## Tuning the minimum optical phonon frequency of Al (hcp) through the biaxial strain in the (0001) plane

We vary the biaxial strain in the (0001) plane for Al (hcp). The goal is a minimum optical phonon frequency of 138 cm⁻¹, within 1 cm⁻¹. The calculations use PBEsol in GPAW. The calculations can be done only at -1, -0.5, 0, +0.5 and +1 %.

The first setting tried is 0 %. It yields 141 cm⁻¹. Too high so far. A single run cannot show the direction. We therefore try -0.5 %, which gives 138 cm⁻¹. The value lies within the tolerance. We stop after two runs.